For MoSeS (P-6m2) we ask which shear strain between [11-20] and [1-100] gives a mean nearest-neighbour distance of 2.4663 Å within 0.0010 Å. The answer comes from a series of PBE+rVV10L calculations carried out in VASP. Keep in mind that runs are possible only at 0, +2.25, +4.5 and +6.75 %.

Our first calculation is at +6.75 %. It gives 2.4490 Å. With the first run at one end of the range giving too low a value, the search can only continue toward the other end. The next step is +4.5 %, which yields 2.4573 Å.

The linear estimate from the two latest results is about +2.1 %. The closest setting to that is +2.25 %, which gives 2.4657 Å. This is close enough to 2.4663 Å, so the search is complete after three runs.